To find the pressure at which the mean nearest-neighbour distance of Al3As2P (P3m1) comes to 2.371 Å, give or take 0.002 Å, I did a series of r2SCAN+D3(BJ) runs in GPAW 26.7.0. I have 0, 1, 2, 3 and 4 GPa to choose from when setting up runs, and nothing in between.

Starting at 0 GPa, I get 2.405 Å. The result so far is too high. Since pressure usually brings the atoms closer together, I moved to 2 GPa, which gives 2.387 Å.

By a straight line through the two latest results the target lies at about 3.8 GPa. At 4 GPa, the closest available, I get 2.371 Å. That is close enough to 2.371 Å, so I ended the search here.

All runs mentioned so far, in the order I made them:

<table>
<tr><th>pressure (GPa)</th><th>mean nearest-neighbour distance (Å)</th></tr>
<tr><td>0</td><td>2.405</td></tr>
<tr><td>2</td><td>2.387</td></tr>
<tr><td>4</td><td>2.371</td></tr>
</table>